To find a crystal with a band gap of 3.6 eV, within 0.1 eV, among 13 crystals that contain silicon, the candidates are calculated successively with PBE+D3(BJ) in GPAW 26.7.0. The table below lists the mean nearest-neighbour distance of each candidate, taken from earlier calculations.

\begin{tabular}{lr}
\hline
candidate & mean nearest-neighbour distance (Å) \\
\hline
BaSi2 (P6/mmm) & 2.7291 \\
Mg2ZnSi3N6 (Cm) & 1.7836 \\
Mg4SiSnO8 (F-43m) & 1.8792 \\
SiGeN2O (Cc) & 1.7130 \\
Si2SeS3 (Cm) & 2.1713 \\
SiGe2SnSe4S4 (Pm) & 2.4595 \\
Zn4SiSnO8 (F-43m) & 1.8918 \\
SiSe2 (P6\_3/mmc) & 2.5483 \\
Hf2SiGeTe8 (Cm) & 2.7159 \\
SiGeP2Cl2 (Pmm2) & 2.2746 \\
SiS2 (Ibam) & 2.1451 \\
Si4SnC5 (I-4) & 1.9133 \\
HfSiTe (P4/nmm) & 2.7478 \\
\hline
\end{tabular}

Among crystals that contain silicon, a larger mean nearest-neighbour distance has in earlier results mostly gone together with a smaller band gap. The search draws on this tendency.

Si2SeS3 is calculated first and gives 2.2 eV. Since the value falls short of the target, the next candidate should have a smaller mean nearest-neighbour distance. The choice falls on SiGeN2O (1.7130 Å), which gives 3.6 eV. With this value, the crystal meets the target of 3.6 eV and the search is complete after two runs.